This search covers 12 films that contain calcium. The target is a surface energy of 0.504 J/m², with a tolerance of 0.020 J/m², and I calculate the candidates singly with MACE-MPA-0 in MACE 0.3.16.

Here are the known values of the mean nearest-neighbour distance for the candidates, taken from earlier calculations.

| candidate | crystal structure | film | mean nearest-neighbour distance (Å) |
|---|---|---|---|
| CaFeCoAs2(100) | I-4m2 | 3.9 Å | 2.46 |
| CaGeBP(100) | P4/nmm | 10.0 Å | 2.19 |
| SrCaSb(100) | I4/mmm | 12.1 Å | 3.31 |
| CaNiAgP2(100) | I-4m2 | 4.0 Å | 2.46 |
| CaMgS2(10-10) | R-3m | 4.5 Å | 2.58 |
| CaMnSi(100) | P4/nmm | 9.7 Å | 2.54 |
| CaBe2Ge2(100) | P4/nmm | 4.0 Å | 2.41 |
| CaZn2SbAs(11-20) | P3m1 | 6.4 Å | 2.65 |
| CaAl2Si2(11-20) | P-3m1 | 8.3 Å | 2.59 |
| CaPd2As2(100) | I4/mmm | 4.3 Å | 2.56 |
| SrCa2BiP(110) | P4/mmm | 6.1 Å | 2.89 |
| CaSb2O6(11-20) | P-31m | 8.0 Å | 2.02 |

I used a trend from earlier results for films that contain calcium. Those with a larger mean nearest-neighbour distance mostly have a lower surface energy.

The first candidate is CaPd2As2(100), with a surface energy of 0.680 J/m². Above target, so the next candidate is CaZn2SbAs(11-20), with a larger mean nearest-neighbour distance of 2.65 Å. It gives 0.541 J/m². Since the result is too high, I moved to SrCa2BiP(110), whose mean nearest-neighbour distance is larger at 2.89 Å. The result is 0.408 J/m². None of my three runs produced the crystal I was after. The results and the search rule place its mean nearest-neighbour distance between 2.65 Å and 2.89 Å, and no untried candidate on my list has a value there. The closest was CaZn2SbAs(11-20), with 0.541 J/m².